**Screening of point defects in crystals that contain nitrogen for a target change in volume per atom**

The target is a change in volume per atom of -1.958 %, with a tolerance of 0.200 %, and the candidates are 13 point defects in crystals that contain nitrogen. Their change in volume per atom is calculated individually with PBEsol in VASP 6.6.1. The distance to the site's neighbours of each candidate is known from earlier calculations and is listed in the following table.

```
candidate,crystal structure,defect,mean distance to neighbours (Å)
MoN2,P6_3/mmc,"V-doped, cell of 24 atoms",2.0351
Al5GaN6,P3m1,"Zn-doped, cell of 48 atoms",1.9868
ZrTiCN,R3m,"Si-doped, cell of 28 atoms",2.4297
ScAlIn3N5,R3m,"O-doped, cell of 30 atoms",2.1706
Al3InN4,Pm,6.25% C,2.0219
YScInN3,P-3m1,"C-doped, cell of 36 atoms",2.3054
InN,wurtzite,"C-doped, −1.5% biaxial strain in the (0001) plane, cell of 36 atoms",2.1485
Ti2MoCN2,P-6m2,"O-doped, cell of 24 atoms",2.2032
ScAl2InN4,I-4,"Si-doped, −1% biaxial strain in the (001) plane, cell of 32 atoms",1.8223
TaVN2,P-6,11.1% Nb,2.1548
Al2GaP2N,P3m1,"Ge-doped, cell of 24 atoms",2.2058
TiWN2,P-6m2,25% C,2.1554
Al2B3N5,R3m,"Pb-doped, cell of 40 atoms",2.1290
```

For point defects in crystals that contain nitrogen, previous calculations indicate that the change in volume per atom is mostly larger where the distance to the site's neighbours is larger. The candidates are selected on this basis.

The first candidate is O-doped ScAlIn3N5, whose change in volume per atom comes out as 0.964 %. Being above the target, the result points to a crystal with a smaller distance to the site's neighbours. For Si-doped ScAl2InN4, with 1.8223 Å, the calculation gives -1.937 %. This is the crystal that was looked for, and the search stops here.